We seek a crystal with a basal-plane lattice thermal conductivity at 300 K of 37.88 W/(m K), within 1.00 W/(m K), among 9 crystals of space group P-4m2. Each candidate is calculated in turn with PBEsol, using the unnamed code. The starting point is the Debye temperature of each candidate, taken from earlier calculations. The table lists them.

| candidate | elastic Debye temperature (K) |
|---|---|
| InCuSe2 | 228.25 |
| In3AsP2 | 273.07 |
| Hg4Te3Se | 137.89 |
| AlGaIn2Sb4 | 220.21 |
| Al2GaInSb4 | 247.89 |
| Zn3CdO4 | 324.69 |
| CuInS2 | 284.55 |
| Al3AsP2 | 468.80 |
| GaAlAs2 | 353.06 |

In crystals of space group P-4m2, the basal-plane lattice thermal conductivity at 300 K has mostly increased with the Debye temperature in earlier results. The search relies on this tendency when choosing candidates.

For the first candidate, CuInS2, the basal-plane lattice thermal conductivity at 300 K is 14.07 W/(m K). Since the result is too low, a candidate with a higher Debye temperature is chosen. Al3AsP2 has a Debye temperature of 468.80 K and gives 43.38 W/(m K). Too high a value calls for a lower Debye temperature. The candidate GaAlAs2, with 353.06 K, is calculated next and gives 38.20 W/(m K). It meets the target of 37.88 W/(m K) within the tolerance. The search ends after three runs.